The task was to find the thickness of a film with (110) faces at which the mean nearest-neighbour distance of ScN (rock salt) reached 2.15 Å, within 0.01 Å. This was answered with calculations using PBE in VASP. Runs were limited to 6.4, 9.6, 12.8 and 16 Å, and the answer was sought among these settings only.

We started at 9.6 Å, which gave 2.12 Å. The value was below the target. Since a single run gave no direction, we tried 6.4 Å next, which gave 2.08 Å. Since the last step had moved away from the target, the next run was at 12.8 Å, on the opposite side. The result was 2.15 Å. That result was close enough to 2.15 Å, so the search stopped after three runs.

For reference, the runs described above are given below in the order in which they were performed.

```
thickness (Å)  mean nearest-neighbour distance (Å)
9.6                                           2.12
6.4                                           2.08
12.8                                          2.15
```